### Finding the strain along [100] under uniaxial stress that gives LaYSc2O6 (Cm) a chosen band gap

At which strain along [100] under uniaxial stress does the band gap of LaYSc2O6 (Cm) come to 3.326 eV? The tolerance is 0.006 eV. To answer this, I ran PBEsol calculations in VASP. Results can be computed for 0, +0.75, +1.5 and +2.25 %, but not for any other setting.

I started at 0 %. This gives 3.249 eV. The first result, taken at the outermost setting, was under the target. The search can only move one way from there, so +1.5 % followed, giving 3.325 eV. This is within the tolerance. The search is complete.